To find out at which pressure the maximum zone-centre phonon frequency without LO shift of H2C5S2BrN2 (P2_1/c) equals 3240.93 cm⁻¹ within 3.00 cm⁻¹, a series of r2SCAN+D3(BJ) runs was made in the unnamed code. Keep in mind that results exist only at 0, 1, 2, 3 and 4 GPa.

Starting at 3 GPa, we get 3265.18 cm⁻¹. This is too high. A single run can't tell us which way to move, so the next run is at 1 GPa, giving 3239.19 cm⁻¹. That counts as a match for the target, and the search ends here after two runs. By interpolation between runs, the setting for exactly 3240.93 cm⁻¹ is about 1.13 GPa.